At which biaxial strain in the (001) plane does the density of InAlSb2 (P-4m2) reach 4.886 g/cm³? We allow a tolerance of 0.008 g/cm³ and find the answer with PBE calculations in CP2K 2026.2. It helps to know from the start that runs are possible only at -2.25, -1.5, -0.75 and 0 % and at no setting in between.

The search starts at 0 %, where the result is 4.784 g/cm³. Let us use what we know from physics. The current value is too low, and stretching a crystal usually lowers its density. That points us toward -1.5 %, and the calculation gives 4.861 g/cm³. A straight line through the last two runs reaches the target at about -1.99 %. The nearest setting available is -2.25 %, and it gives 4.901 g/cm³. Between -2.25 % and -1.5 % there is no further setting to try, and the target of 4.886 g/cm³ falls between their results. Since neither lies within the tolerance, no setting matches. Of the two, -2.25 % comes closest, giving 4.901 g/cm³. Joining the two results by a straight line, we would reach the target at about -1.97 %.